At which pressure does TiCo2Sn (Heusler) attain a Fermi velocity of 3.28 ×10⁵ m/s, within 0.01 ×10⁵ m/s? The question was addressed by a series of PBE calculations in VASP. The runs are restricted to the settings 0, 1.5, 3 and 4.5 GPa.

An initial calculation at 0 GPa resulted in 3.41 ×10⁵ m/s. The first run was made at the extreme end of the available settings, and its result was too high. Only settings on one side therefore remain, and 3 GPa was taken next. It gave 3.32 ×10⁵ m/s. Joining the last two results by a straight line puts the target at roughly 4.3 GPa. At 4.5 GPa, the nearest available setting, the result was 3.27 ×10⁵ m/s. The required value of 3.28 ×10⁵ m/s is reproduced within the tolerance. No further settings were tried.

A complete list of the runs, in the order in which they were performed, is given in the table below.

| pressure (GPa) | mean Fermi velocity (×10⁵ m/s) |
|---|---|
| 0 | 3.41 |
| 3 | 3.32 |
| 4.5 | 3.27 |